Which strain along [111] under uniaxial stress gives ZnTe (zinc blende) a mean nearest-neighbour distance of 2.6062 Å? A deviation of up to 0.0020 Å is accepted. The mean nearest-neighbour distance is calculated with bond-order in LAMMPS. Calculations can be done for -1.6, -0.8, 0, +0.8 and +1.6 % and for no other setting.

The first setting tried is 0 %. It yields 2.6105 Å. The result is too high, and stretching a crystal usually moves its atoms apart. So -1.6 % is the next setting. It yields 2.5953 Å. A straight line through the last two results points to -0.45 %. The nearest setting we can use is -0.8 %. It gives 2.6026 Å. No available setting works. The results for -0.8 % and 0 % straddle the target of 2.6062 Å, yet neither is within the tolerance. We report -0.8 %, which gives 2.6026 Å. A linear estimate places the target at about -0.44 %.

The table lists all runs in the order they were made.

```
strain (%)	mean nearest-neighbour distance (Å)
0	2.6105
-1.6	2.5953
-0.8	2.6026
```